The aim here is to find the share of In replaced by Al at which InSe (R3m) has a lattice parameter b of 3.770 Å, to within 0.010 Å. The runs were done with rev-vdW-DF2 in VASP 6.6.1. Calculations are available only at the following settings: 0, 25, 50, 75 and 100 %.

Starting from 25 %, the first result is 3.968 Å. The value is above the target. With only one point the direction is not yet known, so we tried 75 % next and got 3.825 Å.

A straight line through the last two runs reaches the target at about 94 %. The nearest available setting is 100 %, which gives 3.764 Å. The search is finished: the result lies within the tolerance, reached in three runs.